The aim here is to find the share of Si replaced by Ge at which the lattice parameter b of Si2N2O (Cmc2_1) reaches 5.7370 Å, within 0.0100 Å. This is done with calculations using PBEsol in SIESTA. It should be kept in mind that runs are possible only at 0, 25, 50, 75 and 100 %.

At 75 %, the first calculation gives 5.6746 Å. The result lies below the target, but with only one run it is not clear which way to move. A second run at 50 % gives 5.6033 Å.

A linear estimate from the last two runs gives about 97 %. The next run is therefore made at 100 %, the nearest available setting, and gives 5.7429 Å. With this value inside the tolerance, the search is finished.

All of these runs are collected in the following table, in the order they were carried out.

```
share replaced (%)   b (Å)
75                  5.6746
50                  5.6033
100                 5.7429
```